## Finding the strain along [001] under uniaxial stress at which HfSeS (P2/m) reaches a target density

The aim here is to find the strain along [001] under uniaxial stress at which the density of HfSeS (P2/m) equals 6.960 g/cm³ to within 0.005 g/cm³. The calculations use PBE+D3(BJ) as implemented in VASP. Calculations are available only at -1, -0.5, 0, +0.5 and +1 %.

At 0 %, the starting point, the value is 6.985 g/cm³. So far the value is too high. It is known that stretching a crystal usually lowers its density. The next run accordingly used +0.5 % and obtained 6.962 g/cm³. This meets the target 6.960 g/cm³ within the tolerance, and no further run is needed.